The aim was to identify the share of Al replaced by In at which Al3GaO6 (Cm) has an effective electron mass of 0.271 mₑ, within 0.010 mₑ. To this end, PBE calculations were carried out with SIESTA. No runs are possible at settings other than 0, 33.3, 66.7 and 100 %.

A value of 0.357 mₑ resulted from the initial run at 0 %.
The first run sat at the edge of the available settings and exceeded the target. The search therefore moved inward to 66.7 %, where the result was 0.195 mₑ.
A straight line through the last two runs reaches the target at about 35 %. The nearest available setting, 33.3 %, gave 0.267 mₑ.
This result agrees with the target within the tolerance, so that no further runs were required.